## Locating the biaxial strain in its plane at which TaNb2VS8 (single layer) attains a given work function

At what biaxial strain in its plane does the work function of TaNb2VS8 (single layer) reach 5.539 eV, within 0.006 eV? We answer this with WC calculations in GPAW. Relaxation of the crystal structures had been carried out earlier, with PBE. Runs are limited to -2.4, -1.2, 0, +1.2 and +2.4 %, and no intermediate settings are available.

Starting at 0 %, we obtain 5.510 eV. The value falls short of the target. Since one run alone does not indicate the direction, we try +2.4 % next and obtain 5.560 eV. A linear estimate from the last two results places the target near +1.4 %. We therefore run at +1.2 %, the closest available setting, and obtain 5.538 eV. This lies within the tolerance, and the search is complete after three runs in total.